At what thickness of a film with (010) faces does the work function of Sc3CoC4 (Immm) come to 4.12 eV? A result within 0.01 eV is accepted, and each run is made with PBEsol in VASP. The settings at which a calculation may be performed are restricted to 4.3, 6.4, 8.6 and 10.7 Å.

A starting value of 4.10 eV is obtained at 8.6 Å. The value falls short of the target, but one run does not show which way to go. A further run at 4.3 Å is made, and 4.24 eV is obtained. The target is bracketed by the runs at 4.3 Å and 8.6 Å. At 6.4 Å, which lies in between, a value of 4.12 eV is obtained. This meets the target: at 6.4 Å, the value is 4.12 eV.